## Strain along the line at right angles to a shortest lattice vector under uniaxial stress and the electron affinity of Ga3TeS2 (single layer)

PBE calculations in GPAW 26.7.0 locate the strain along the line at right angles to a shortest lattice vector under uniaxial stress that gives Ga3TeS2 (single layer) an electron affinity of 4.076 eV, within 0.009 eV. We can run calculations only at 0, +0.75, +1.5 and +3 %.

At 0 %, the first run yields 4.000 eV. The search opens at the extreme end of the range, and the result there is too low. That leaves settings on one side only. We run +0.75 % next and obtain 4.040 eV.

The linear estimate from the last two runs puts the target near +1.42 %. We run the closest setting, +1.5 %, and get 4.081 eV. The result lies within the tolerance, which ends the search after three runs.